The task is to find the biaxial strain in the (001) plane at which the mean nearest-neighbour distance of Al6CoNi5 (P2/m) reaches 2.435 Å, within 0.001 Å. Calculations with EAM in LAMMPS answer it. Settings are fixed in advance. They are -2.4, -1.6, -0.8 and 0 %, and runs are possible at these only.

First run: at 0 %, the value is 2.441 Å. The value so far is too high. It is known that stretching a crystal usually moves its atoms apart. The next setting is therefore −1.6 %. It gives 2.425 Å.

A straight line through the last two runs reaches the target at about −0.60 %. The nearest available setting is −0.8 %. It gives 2.435 Å. The result meets the target of 2.435 Å within the tolerance. The search stops after three runs.